Finding the biaxial strain in the (0001) plane that gives GaAlN2 (P3m1) a prescribed volume per atom

The question to be answered is at which biaxial strain in the (0001) plane the volume per atom of GaAlN2 (P3m1) reaches 10.96 Å³, within 0.05 Å³. It is answered by calculations with PBE in VASP 6.6.1. Only a limited set of settings is available for the calculations, namely -3, -1.5, 0, +1.5 and +3 %.

At +3 %, the calculation yields 11.70 Å³. The next setting is fixed by the observation that stretching a crystal usually gives it more volume. As the present value is too high, the run is made at +1.5 %. It gives 11.45 Å³. The linear estimate from the last two runs is about -1.4 %. Since -1.5 % is the nearest available setting, it is chosen, and it gives 10.94 Å³. Since this lies within the tolerance, no further run is needed.